This entry searches 9 crystals of space group P3_121 for a volume per atom of 17.723 Å³, within 0.200 Å³. Each candidate is calculated in turn with SevenNet-0 in SevenNet.

The table below gives the known mean atomic mass of every candidate.

| candidate | mean atomic mass (u) |
|---|---|
| AlSbO4 | 35 |
| AlPO4 | 20 |
| SnO2 | 50 |
| SiO2 | 20 |
| GeSe2 | 77 |
| GaBiO4 | 57 |
| BSbO4 | 33 |
| BAsO4 | 25 |
| GeO2 | 35 |

Within crystals of space group P3_121, the volume per atom is mostly larger where the mean atomic mass is higher. Earlier results show this trend. It guides which candidate comes next.

1. GeO2 is calculated first. It gives 14.319 Å³.
2. The value falls short. Moving to a higher mean atomic mass, the next candidate is SnO2 (50 u). It gives 17.670 Å³.

That is close enough to 17.723 Å³. This crystal is the one looked for.